## MnBr2 (sheet): maximum atomic spin moment controlled by share of Mn replaced by Li

At which share of Mn replaced by Li does MnBr2 (sheet) attain a maximum atomic spin moment of 4.291 μB, to within 0.010 μB? This was determined from PBE calculations performed with the unnamed plane-wave code. Calculations are available only at the following settings: 0, 8.33, 14.29 and 25 %.

The search started at 25 % with a result of 4.188 μB. The first run used the extreme setting and returned a value that was too low. This left settings on a single side of it, of which 8.33 % was tried next. The result was 4.386 μB. From a linear estimate based on the last two runs, the target should be reached near 16.3 %. The run at 14.29 %, the nearest available setting, gives 4.291 μB. This lies within the tolerance of the target value, and the search therefore stops here.